**Elastic constant C11 among crystals of space group P-3m1 that contain sulfur**

Exercise: which of 13 crystals of space group P-3m1 that contain sulfur has an elastic constant C11 of 99.67 GPa, within 4.00 GPa? The elastic constant C11 is calculated one candidate at a time with PBEsol in VASP.

The mean nearest-neighbour distance of each candidate is known from earlier calculations and is listed below.

| candidate | mean nearest-neighbour distance (Å) |
|---|---|
| Pb3Te2S | 3.095 |
| AlInCu2S4 | 2.213 |
| Ca3SeS2 | 2.847 |
| Ba3SeS2 | 3.189 |
| Ba2MgS3 | 2.930 |
| NaCrS2 | 2.510 |
| Sr3SeS2 | 3.015 |
| Bi2SO2 | 2.458 |
| Y2S3 | 2.700 |
| LiIrS2 | 2.445 |
| MgZn2S3 | 2.525 |
| Cd2SnS3 | 2.741 |
| SnPb2SeS2 | 2.936 |

Among crystals of space group P-3m1 that contain sulfur, a larger mean nearest-neighbour distance mostly goes with a lower elastic constant C11, according to earlier results. The search uses this rule.

The first candidate is MgZn2S3. Its elastic constant C11 comes out as 163.84 GPa.

The result exceeds the target. We therefore choose Sr3SeS2, whose mean nearest-neighbour distance is larger (3.015 Å), and obtain 91.32 GPa.

Linear estimate from the last two points: a mean nearest-neighbour distance of about 2.959 Å. The closest remaining candidate is SnPb2SeS2, at 2.936 Å, which gives 98.62 GPa.

The condition is satisfied, and the search is complete after three runs.